**Adjustment of biaxial strain in its plane to reach the required ionisation energy of Sn2SeS3 (single layer)**

For Sn2SeS3 (single layer), the biaxial strain in its plane was sought at which the ionisation energy equalled 7.13 eV to within 0.01 eV. All runs used HSE06@PBE in GPAW. The crystal structures had been relaxed with PBE beforehand. No runs could be made outside the settings 0, +0.75, +1.5 and +3 %.

Run one was done at 0 % and gave 7.02 eV.

The search started from an end setting, where the value was found to be too low. This left settings on one side only. +1.5 % followed and yielded 7.13 eV. This was within the tolerance, and the search ended after two runs.